At which thickness of a film with (111) faces does the density of states near the Fermi level of Rb2WCl6 (Fm-3m) come to 1.183 states/eV per atom, within 0.006 states/eV per atom? Calculations with PBEsol in GPAW answer this. Runs are possible at 5.7, 11.4, 17 and 22.7 Å and at no other setting.

At 11.4 Å, the first calculation gives 1.224 states/eV per atom.
Since the result is too high and the direction is not known from a single run, we try 5.7 Å. This gives 1.293 states/eV per atom.
The direction was wrong. A run on the other side, at 17 Å, gives 1.195 states/eV per atom.
The direction was right, but the step was not large enough. A run further on, at 22.7 Å, gives 1.181 states/eV per atom.
The value falls within the tolerance of the target, which completes the search in four runs.